Target: density of TiRe (CsCl type) at 13.4 g/cm³ ± 0.3 g/cm³. Variable: share of Re replaced by Fe. Method PET-OMAD-S, program UPET 0.3.1. Runs are available only at 0, 25, 50, 75 and 100 %.

At 75 %: 8.7 g/cm³. To see which way to go from a value that is too low, run at 50 %. It gives 10.3 g/cm³.

From a linear fit to the last two runs, target near 2 %. Closest setting 0 % gives 13.3 g/cm³. This is within the tolerance around the target of 13.4 g/cm³, so the search ends here after three runs.

Table of runs, in the sequence in which they were carried out:

| share replaced (%) | density (g/cm³) |
|---|---|
| 75 | 8.7 |
| 50 | 10.3 |
| 0 | 13.3 |